# Finding the biaxial strain in the (001) plane at which Si3Ge4Sn (Pmm2) reaches the wanted density

At what biaxial strain in the (001) plane does the density of Si3Ge4Sn (Pmm2) come to 4.252 g/cm³, within 0.006 g/cm³? The runs below, done with GFN1-xTB in tblite, answer this. I should say that runs are possible at -1, 0, +1 and +2 % and at nothing in between.

The first run was at +1 %, with a result of 4.212 g/cm³. Up to now the value is too low. It is known that stretching a crystal usually lowers its density. Following that, the search moves on to 0 %, where the result is 4.249 g/cm³. That meets the target within the tolerance, so there was no need to go further. In all, the search used two runs.